## Crystals that contain arsenic: which one has the wanted band gap

Which of 11 crystals that contain arsenic has a band gap of 0.89 eV, within 0.04 eV? Candidates are calculated one at a time with G0W0@PBE using VASP. The crystal structures were relaxed with r2SCAN before these calculations.

The mean atomic masses of all candidates are known in advance. They are shown below.

```json
[
  {"candidate": "AlIn3As2P2 (Cmm2)", "mean atomic mass (u)": 72.90},
  {"candidate": "Ga2AsP (Pmn2_1)", "mean atomic mass (u)": 61.34},
  {"candidate": "Ga3As2P (Cm)", "mean atomic mass (u)": 65.00},
  {"candidate": "Ga4As3P (P-43m)", "mean atomic mass (u)": 66.83},
  {"candidate": "AlIn3As4 (P-43m)", "mean atomic mass (u)": 83.89},
  {"candidate": "AlInAsP (Pmm2)", "mean atomic mass (u)": 61.92},
  {"candidate": "AlInAsP (P3m1)", "mean atomic mass (u)": 61.92},
  {"candidate": "Al4SbAs3 (Pmm2)", "mean atomic mass (u)": 56.81},
  {"candidate": "Al2Ga2SbAs3 (Cmm2)", "mean atomic mass (u)": 67.49},
  {"candidate": "AlIn2As3 (P3m1)", "mean atomic mass (u)": 80.23},
  {"candidate": "Al5GaSbAs3P2 (Cm)", "mean atomic mass (u)": 51.09}
]
```

The choice of candidate relies on earlier results for crystals that contain arsenic. In those results, the band gap is mostly smaller where the mean atomic mass is higher.

First, AlInAsP (P3m1) is calculated. It gives 1.89 eV. The value exceeds the target. The search moves to a higher mean atomic mass. AlIn3As4 has 83.89 u and gives 0.76 eV. A straight line through the last two results puts the target at a mean atomic mass of about 81.36 u. Of the crystals left, AlIn2As3 comes nearest, with 80.23 u. It gives 0.77 eV. The value is too low. The next crystal, AlIn3As2P2, has a lower mean atomic mass of 72.90 u. The result is 1.17 eV. The search stops with no crystal found. To fit, a crystal would need a mean atomic mass of at least 72.90 u and at most 80.23 u. This follows from the results of four runs and from the rule used to pick candidates. No remaining candidate has such a mean atomic mass. The nearest value came from AlIn2As3, which has 0.77 eV.